The search for a given formation energy among crystals of space group R3m that contain selenium

The aim is to identify which of 12 crystals of space group R3m that contain selenium has a formation energy of −0.144 eV/atom, to within 0.020 eV/atom. The formation energy is calculated with PBEsol in Quantum ESPRESSO, one candidate at a time.

The following table lists the volume per atom of the candidates, taken from earlier calculations.

| candidate | volume per atom (Å³) |
|---|---|
| GeSn3Te3Se | 29.32 |
| Cd2TeSe | 31.21 |
| MgHg4Te4Se | 33.30 |
| Ge5Te4Se | 29.14 |
| Cd4Te2SeS | 30.29 |
| HgPb3Te3Se | 40.31 |
| Cd4HgTe3Se2 | 31.95 |
| LiSbSeO | 16.93 |
| Zn3Cd2SeS4 | 21.97 |
| Cd4Hg4TeSe4S3 | 27.96 |
| GeSnSeS | 22.76 |
| Zn5Te3Se2 | 25.65 |

Among crystals of space group R3m that contain selenium, a larger volume per atom has generally been found to accompany a higher formation energy in earlier results. The selection of candidates is guided accordingly. As the first candidate, Cd4HgTe3Se2 is calculated, yielding a formation energy of −0.370 eV/atom. This value is too low, so a crystal with a larger volume per atom is considered next: HgPb3Te3Se, whose volume per atom is 40.31 Å³. It gives −0.150 eV/atom. The deviation from the target lies within the tolerance. This crystal is accordingly the one sought, found after two runs.